**Which pressure gives LiF (rock salt) the wanted Poisson's ratio**

At which pressure does the Poisson's ratio of LiF (rock salt) reach 0.254, within 0.002? PBE calculations in Quantum ESPRESSO answer this. Calculations are available only at 0, 5, 10, 15 and 20 GPa.

Starting at 5 GPa, the value is 0.229. Below the target, and with one run the way to go is unclear. The run at 10 GPa gives 0.239.

That moved toward the target but fell short, so the search continues to 20 GPa, which gives 0.255. This is within the tolerance, so the search ends. Interpolating between the runs places exactly 0.254 at about 19.38 GPa.

The complete list of runs, in the sequence they were carried out, is given here.

| pressure (GPa) | Poisson's ratio |
|---|---|
| 5 | 0.229 |
| 10 | 0.239 |
| 20 | 0.255 |